Searching crystals of space group P4/mmm for a wanted longitudinal speed of sound

Among 12 crystals of space group P4/mmm, we look for one that reaches a longitudinal speed of sound of 4.2 km/s, within 0.2 km/s, calculating each candidate with PBEsol in SIESTA.

The following table shows the mean atomic mass, known in advance for every candidate.

| candidate | mean atomic mass (u) |
|---|---|
| VMoC2 | 42.73 |
| Ba2TaAlO6 | 57.86 |
| Pb2TeS | 143.51 |
| Mg2TeS | 52.07 |
| BaSrAsCl | 83.83 |
| BaSrBiCl | 117.34 |
| ZrNbCN | 52.54 |
| NiCu6Pt | 79.38 |
| Cd2TeS | 96.12 |
| BaSrSbCl | 95.54 |
| BaSrPCl | 72.84 |
| CaHfSO2 | 56.53 |

Earlier results for crystals of space group P4/mmm show that those with a higher mean atomic mass mostly have a lower longitudinal speed of sound, and this guides the choice of the next candidate. A first calculation for BaSrSbCl yields 3.6 km/s. Too low, so we pick a crystal with a lower mean atomic mass, namely BaSrAsCl at 83.83 u. It yields 3.9 km/s. A linear estimate from the last two results points to a mean atomic mass near 72.12 u. The closest remaining candidate is BaSrPCl (72.84 u), which yields 4.3 km/s. So the search ends here, with the crystal it looks for.